### What biaxial strain in the (0001) plane gives HfSiC2 (P6_3mc) the mean nearest-neighbour distance we are after

The question was at which biaxial strain in the (0001) plane the mean nearest-neighbour distance of HfSiC2 (P6_3mc) reaches 1.965 Å, to within 0.001 Å. I've tried to answer it with PET-MAD-S 1.6 calculations in UPET 0.3.1. Bear in mind that the only settings available for runs are -0.8, 0, +0.8 and +1.6 %.

At 0 %, the starting point, the result was 1.960 Å. So far the value had come out too low. As stretching a crystal usually moves its atoms apart, the sensible next step was +1.6 %, and that run gave 1.969 Å. Going by a straight line through the two most recent runs, the target should lie near +0.89 %. I used the nearest available setting, +0.8 %, which gave 1.964 Å. That falls within the tolerance, so no further runs were needed.